**Selecting a crystal by its c-axis phonon-limited resistivity at 300 K from among crystals of the NiAs type**

Among 11 crystals of the NiAs type, one is sought with a c-axis phonon-limited resistivity at 300 K of 4 μΩ cm, within 1 μΩ cm. Since each c-axis phonon-limited resistivity at 300 K must be calculated with r2SCAN in the unnamed plane-wave code, the candidates are taken one by one.

The Drude plasma energy of each candidate is known from earlier calculations and is listed in the following table.

| candidate | Drude plasma energy (eV) |
|---|---|
| ZrS | 3.7 |
| NiSb | 6.4 |
| VP | 3.1 |
| PtSn | 7.4 |
| WP | 6.1 |
| NiSn | 7.1 |
| TaP | 3.5 |
| ZnCu | 9.2 |
| TiP | 4.0 |
| PdTe | 5.6 |
| HfS | 3.9 |

The choice is guided by earlier results for crystals of the NiAs type, which show that those with a higher Drude plasma energy mostly have a lower c-axis phonon-limited resistivity at 300 K. We begin with WP, which gives 13 μΩ cm. Too high. We move to a higher Drude plasma energy and take PtSn, whose Drude plasma energy is 7.4 eV. The result is 14 μΩ cm. The result for PtSn moved away from the target, against the rule of thumb, so the Drude plasma energy is not all that counts. The search continues. Since the value lies above the target, ZnCu follows, with its higher Drude plasma energy of 9.2 eV. It yields 3 μΩ cm. The result falls within the tolerance, and the search among the crystals stops here after three runs.